**Searching among crystals of four elements for a crystal with a set maximum zone-centre phonon frequency without LO shift**

I search 13 crystals of four elements for a maximum zone-centre phonon frequency without LO shift of 317 cm⁻¹, within 30 cm⁻¹, calculating each candidate in turn with PBE+D3 in CP2K 2026.2. For each candidate, the volume per atom from earlier calculations is:

| candidate | structure | volume per atom (Å³) |
|---|---|---|
| Al3InSb2As2 | Pmm2 | 27.79 |
| Zn3Bi2S2Cl8 | C2/m | 24.43 |
| SrPbAsI | Pmm2 | 46.31 |
| In4SbAs2P | P-42m | 30.01 |
| GaBPN | P-6m2 | 15.56 |
| GePbCS | P3m1 | 20.83 |
| GaBSbAs | R3m | 20.90 |
| Ba2Ag2BiP | P-6m2 | 30.33 |
| Ga2InSbP2 | P3m1 | 25.36 |
| Li4PbSe2I2 | P4/mmm | 27.38 |
| AlIn2AsN2 | P3m1 | 17.46 |
| GaInTeSe | P-6m2 | 30.80 |
| AlBPN | P-6m2 | 14.81 |

In earlier results for crystals of four elements, the maximum zone-centre phonon frequency without LO shift mostly went down when the volume per atom went up. This guides the search. First I calculate GePbCS and get 651 cm⁻¹. Above the target. A crystal with a larger volume per atom comes next, GaInTeSe with 30.80 Å³, giving 300 cm⁻¹. With this crystal the search is complete after two runs.